The question is which of 11 crystals that contain arsenic reaches a band gap of 5.4 eV within 0.1 eV. Calculations with HSE06@PBE in GPAW address one candidate at a time. Structures: relaxed with r2SCAN prior to these calculations. Known mean atomic mass for all candidates:

| candidate | mean atomic mass (u) |
|---|---|
| BaCdAsF (P4/nmm) | 86 |
| AlGa2Sb2As (C222_1) | 81 |
| In3AsP2 (Pmn2_1) | 80 |
| AlGa2AsP2 (P3m1) | 51 |
| SrCa2AsBr3 (P4/mmm) | 69 |
| Ga2InSbAsP (Cm) | 80 |
| Al2InAs2P (Imm2) | 58 |
| AlInAs2 (P3m1) | 73 |
| Al4GaAs5 (Cm) | 55 |
| Rb2KAsClF5 (I4mm) | 42 |
| Al2GaSbAs2 (I-4m2) | 66 |

The choice relies on earlier results for crystals that contain arsenic: where the mean atomic mass is higher, the band gap is mostly smaller. The first candidate is AlInAs2, with a band gap of 1.3 eV. The value is too low. Rb2KAsClF5, with a lower mean atomic mass of 42 u, comes next and gives 5.4 eV. This crystal is the one sought. Search complete.